Finding the pressure that gives In3Sb2As (Imm2) a set maximum zone-centre phonon frequency without LO shift

For In3Sb2As (Imm2), the pressure that gives a maximum zone-centre phonon frequency without LO shift of 215 cm⁻¹, within 1 cm⁻¹, is sought with PBEsol calculations in VASP. Runs can be made at 0, 1, 2 and 4 GPa and at no other settings.

The search starts at 0 GPa and gets 208 cm⁻¹.

The first run used the extreme setting and gave a value that is too low, so only settings on one side remain. The next is 1 GPa, which gives 215 cm⁻¹. That is close enough to 215 cm⁻¹, within tolerance, so no further run is made.